Identifying a crystal with a prescribed mean nearest-neighbour distance among crystals of space group Pm that contain sulfur

We searched among 9 crystals of space group Pm that contain sulfur for one with a mean nearest-neighbour distance of 2.3532 Å, within 0.0100 Å, calculating the mean nearest-neighbour distance with PBE in SIESTA 5.4.2 for one candidate at a time.

The table below gives the known mean atomic mass for every candidate.

```
candidate    mean atomic mass (u)
MgCd3SeS3                   67.09
SrPbS2O6                    45.49
Zn3HgTeSe2S                 89.29
MgZn3SeS3                   49.45
TaNbS5                      62.02
MgCu3SeS3                   48.76
Pt2Te2SeS                  126.07
MgHg3SeS3                  100.15
Nb2AlCoS2                   55.97
```

Earlier results for crystals of space group Pm that contain sulfur link a higher mean atomic mass to a larger mean nearest-neighbour distance in most cases, and this tendency served as a guide in choosing among them.

The search started with SrPbS2O6, whose mean nearest-neighbour distance comes out as 1.7935 Å. As the value lies below the target, the search continued with MgHg3SeS3, which has a higher mean atomic mass of 100.15 u and gives 2.5657 Å. Going by a linear estimate through the last two results, the target lies at a mean atomic mass near 85.11 u. Among the remaining crystals, Zn3HgTeSe2S is closest with 89.29 u, and it gives 2.5154 Å. A straight line through the last two results puts the target at a mean atomic mass of about 54.27 u. Of the candidates left, Nb2AlCoS2 comes nearest, with 55.97 u. It gives 2.3569 Å. This crystal is therefore the one sought, and the search ended after four runs.